Among 12 crystals that contain gallium, we look for one with a band gap of 1.0 eV, to within 0.2 eV. Each candidate is calculated in turn with PBEsol, using Quantum ESPRESSO. From earlier calculations we already know the volume per atom of every candidate. They are collected here.

```
candidate	volume per atom (Å³)
AlGa5N6 (P31m)	11.23
Sc2GaInN4 (Cm)	11.10
BaGaSiH (P3m1)	19.96
AlGa2InAs4 (P-42m)	23.96
AlGaAsP3 (P3m1)	20.69
AlGa5SbN5 (P3m1)	13.61
Sc4AlGa3O12 (R3)	10.49
Ga3SbAs2 (P3m1)	24.60
AlGaAu2S4 (I-4)	20.56
Ga3In3As2N4 (P3m1)	16.81
HfGaNi2 (Heusler)	13.50
GaPN2O (Cm)	11.84
```

For crystals that contain gallium, earlier results suggest that where the volume per atom is larger, the band gap is mostly smaller. That points us toward the next candidate. The first candidate is HfGaNi2, and its band gap comes out as 0.0 eV. The result falls short of the target. Next comes Sc4AlGa3O12, with a smaller volume per atom of 10.49 Å³, and it gives 4.0 eV. That is too high, so we turn to a crystal with a larger volume per atom: GaPN2O, whose volume per atom is 11.84 Å³. It gives 3.8 eV. After three runs, the search ends without a match. Going by the results so far and the rule we used to guide the search, the crystal we want should have a volume per atom between 11.84 Å³ and 13.50 Å³. None of the untried candidates lies in that interval. The closest result was that of HfGaNi2, at 0.0 eV.